Tuning the volume per atom of Na3In (I4/mmm) through the pressure

The question was at which pressure the volume per atom of Na3In (I4/mmm) reached 25.7 Å³, within 0.3 Å³. We answered it with PBEsol calculations in GPAW 26.7.0. The available settings were 0, 2, 4 and 6 GPa. No others could be used.

The search began at 0 GPa, which gave 28.5 Å³. So far the result was too high. It is known that pressure lowers the volume per atom. That pointed to 2 GPa as the next setting. The run gave 25.6 Å³. This was within the tolerance. The search stopped. The runs, interpolated, put exactly 25.7 Å³ at about 1.93 GPa.